At which volume per atom does the pressure of AlN (rock salt) reach -0.1 GPa, within 0.6 GPa? Calculations with HSE06 in the unnamed code answer this. Runs are possible only at 7.692, 7.937, 8.085, 8.183, 8.229, 8.421 and 8.59 Å³.

A first run at 7.937 Å³ yields 9.1 GPa. The current value is too high. Since a smaller volume means a higher pressure, the next run uses 8.183 Å³, which gives 0.0 GPa. The tolerance is met, which completes the search after two runs.